The task is to find the pressure at which Ba2TaBiO6 (R-3) has a band gap of 2.385 eV, within 0.010 eV, using PBEsol calculations in SIESTA. The search is confined to 0, 3, 6, 9 and 12 GPa, as these are the only settings at which runs can be made.

The search opens at 0 GPa, with a result of 2.521 eV. With the first run at a limit of the range and its value too high, the remaining candidates all lie on one side. Trying 3 GPa next gives 2.468 eV. Going by a straight line through the last two runs, the target should be near 7.7 GPa. The nearest setting, 9 GPa, produces 2.358 eV. The runs at 3 GPa and 9 GPa enclose the target, so the search moves to 6 GPa, between them, where the value is 2.413 eV. Here the search comes up empty. Results for the neighbouring settings 6 GPa and 9 GPa enclose the target of 2.385 eV, but both miss the tolerance. Closest is 9 GPa, at 2.358 eV, and a straight line between the two results meets the target near 7.5 GPa.